This search aimed to find, among 10 crystals of three elements, one whose minimum direct gap came within 0.20 eV of 2.23 eV. Each candidate was calculated in turn with G0W0@LDA using ABINIT. These calculations were based on structures that had earlier been relaxed with r2SCAN. The search made use of the mean atomic mass, known for every candidate, as listed in the following table.

```
candidate,mean atomic mass (u)
ScNbO4 (P-4m2),33.6
KNbO3 (R3m),36.0
GaAlN2 (P3m1),31.2
YScO3 (P3m1),36.4
HfGeO4 (P-4m2),52.5
KCaF3 (cubic perovskite),27.2
HfSnO4 (P4/mmm),60.2
AlCuF4 (P-43m),27.8
KNbSe3 (R3m),73.8
CaTiO3 (cubic perovskite),27.2
```

Earlier results for crystals of three elements showed that those with a higher mean atomic mass mostly had a smaller minimum direct gap, and this guided the choice of candidates.

The search began with GaAlN2, which gave 4.36 eV. This was too high, so a crystal with a higher mean atomic mass was tried next: HfGeO4, with a mean atomic mass of 52.5 u. It gave 2.54 eV. The last two results, joined by a straight line, pointed to a mean atomic mass of about 56.1 u. The nearest remaining candidate, HfSnO4 with 60.2 u, gave 2.23 eV. This crystal met the target within the tolerance, which concluded the search after three runs.